# Finding the biaxial strain in the (001) plane that gives Zr2Hf3CN4 (Immm) its target density

The question for Zr2Hf3CN4 (Immm) is at which biaxial strain in the (001) plane its density reaches 10.72 g/cm³, within 0.03 g/cm³. We answer it with MACE-MPA-0 calculations in MACE 0.3.16. The settings available for runs are 0, +1.2, +2.4 and +3.6 %, and only those.

Our first run is at 0 %. It comes out at 10.89 g/cm³.

So far the result is too high. We know that stretching a crystal usually lowers its density, so that points to +1.2 % as the next setting. It gives 10.72 g/cm³.

That result is within the tolerance, which wraps up the search after two runs.